Calculations with PBEsol in Quantum ESPRESSO 7.5 are carried out at several settings of biaxial strain in the (001) plane in order to determine where the volume per atom of TiMoN2 (Imm2) reaches 9.34 Å³, within 0.02 Å³. The set of admissible settings is restricted to -2.4, -1.6, -0.8 and 0 %.

At 0 %, the starting point, the calculation returns 9.58 Å³.

With the value too high, the relation that stretching a crystal usually gives it more volume determines the side on which to continue. The run at −0.8 % returns 9.47 Å³.

Fitting a straight line to the two most recent runs gives an estimate of about −1.75 %. The nearest setting that can be used is −1.6 %, where the result is 9.35 Å³.

This value agrees with the target of 9.34 Å³ within the tolerance, so no further run is required.